Screening films that contain titanium by ionisation energy

The question is which of 12 films that contain titanium has an ionisation energy of 7.5 eV, within 0.1 eV. The ionisation energy is calculated with PBEsol in GPAW, one candidate at a time. Below is the band gap of each candidate, taken from earlier calculations.

| candidate | crystal structure | film | band gap (eV) |
|---|---|---|---|
| Cs2TiCl6(111) | Fm-3m | 11.8 Å | 2.315 |
| TiSnSe4(110) | Imma | 5.2 Å | 0.432 |
| TiSiC2(11-20) | R3m | 6.3 Å | 0.763 |
| BaTiS4(110) | C2/c | 12.7 Å | 1.270 |
| TiCu4S4(001) | I-42m | 20.9 Å | 0.933 |
| TiO2(110) | C2/m | 3.6 Å | 3.195 |
| Cs2TiBr3Cl3(11-20) | R3m | 3.7 Å | 1.998 |
| TiSiN2O(010) | Cc | 8.7 Å | 1.772 |
| BaTiSe3(11-20) | P3m1 | 4.5 Å | 1.627 |
| Ti3Sn3Se2S10(110) | – | 8 Å, Se at the surface | 0.554 |
| Ti2SeO3(001) | – | 9 Å, Se at the surface | 1.639 |
| Li2TiO3(010) | Immm | 5.9 Å | 1.050 |

Earlier results for films that contain titanium point to a rule that holds for most of them: a larger band gap goes with a higher ionisation energy. The candidates were picked on that basis.

The first candidate is TiSnSe4(110), with an ionisation energy of 5.6 eV. The result is below the target, so I took Cs2TiBr3Cl3(11-20), with a larger band gap of 1.998 eV. It gives 6.4 eV. That is too low, so the next candidate has a larger band gap: TiO2(110), at 3.195 eV. It gives 7.5 eV. This is the crystal in question. The search is finished after three runs.